The aim is to find the share of Si replaced by Ge at which the longitudinal speed of sound of Si3Sn (Fmm2) reaches 4.2 km/s, within 0.1 km/s. This is determined by calculations with PBEsol in the unnamed plane-wave code. Calculations are available only at the following settings: 0, 33.3, 66.7 and 100 %.

Run 1 is made at 33.3 % and gives 5.1 km/s. Being too high, and with the direction not yet known from one run, the result calls for a second run at 0 %. This gives 5.8 km/s.

A linear estimate based on the last two runs points to about 76 %, and the nearest available setting, 66.7 %, yields 4.6 km/s. A straight line through the last two runs reaches the target at about 89 %. The nearest available setting is 100 %, which gives 4.2 km/s. This meets the target within the tolerance. In total, four runs were needed.